### Determination of the pressure at which AlGaInN3 (Cmc2_1) attains a specified volume per atom

The aim is to find the pressure at which AlGaInN3 (Cmc2_1) has a volume per atom of 12.388 Å³, to within 0.040 Å³. Calculations were performed with MACE-MPA-0 using MACE. The search is restricted to the computed settings, namely 0, 2.5, 5 and 10 GPa.

The first run, at 10 GPa, gives 11.886 Å³.

As pressure lowers the volume per atom, and the value obtained so far was too low, the search continued with 5 GPa. The result was 12.211 Å³.

On a straight line through the last two results, the target lies at approximately 2.3 GPa. At 2.5 GPa, the closest available setting, the value is 12.394 Å³.

The target is reached at 2.5 GPa, where the result is 12.394 Å³, after three runs.